The goal is a crystal with a volume per atom of 25.9 Å³, within 0.7 Å³, from a pool of 14 crystals of three elements. Calculations with PBE+U, run in VASP 6.6.1, check the candidates one by one.

What is known in advance is the mean atomic mass of each candidate, given in the following table.

| candidate | structure | mean atomic mass (u) |
|---|---|---|
| MgCr3O7 | R-3 | 27 |
| Eu3AsBr3 | I4_132 | 110 |
| Gd2AlGe6 | C2/m | 86 |
| GdHo2Al2 | Pnnm | 108 |
| KMn2F5 | Imma | 30 |
| RbNi2F6 | C2/c | 35 |
| Ba6Mn5O15 | R3 | 51 |
| InCoF4 | P2_1/c | 42 |
| Eu3Rh3Sb4 | I-43d | 125 |
| Eu5In4Au2 | Pbam | 147 |
| Gd10CoSn3 | P6_3/mmc | 142 |
| Mn3FeF8 | P-4 | 31 |
| RbV3F10 | Pmma | 31 |
| MnCr5O12 | C2 | 28 |

Earlier results for crystals of three elements show that those with a higher mean atomic mass mostly have a larger volume per atom. This guides the choice of the next candidate. We begin with InCoF4. Its volume per atom comes out as 14.3 Å³. The value falls short, which calls for a higher mean atomic mass. Next comes Eu3AsBr3, with 110 u, and it yields 35.8 Å³. A linear estimate from the last two results points to a mean atomic mass near 79 u. The closest remaining candidate is Gd2AlGe6, with 86 u, and its result is 20.9 Å³. A straight line through the last two results puts the target at a mean atomic mass of about 94 u. Of the crystals left, GdHo2Al2 comes nearest, at 108 u, and gives 25.9 Å³. The value lies within the tolerance, which makes this crystal the answer to the search.